## Which share of Te replaced by S gives MgTe (rock salt) the wanted volume per atom

We search for the share of Te replaced by S that brings the volume per atom of MgTe (rock salt) to 17.2 Å³, allowing 0.4 Å³, using PBEsol in VASP. The available runs cover 0, 25, 50, 75 and 100 % and no other settings.

The search begins at 75 %, which gives 19.7 Å³. Too high, but a single run does not tell us the direction. At 50 % the result is 21.8 Å³. The last step went the wrong way, so the next run is at 100 %, on the other side. It gives 17.4 Å³. The result is close enough to 17.2 Å³, and no further runs are needed.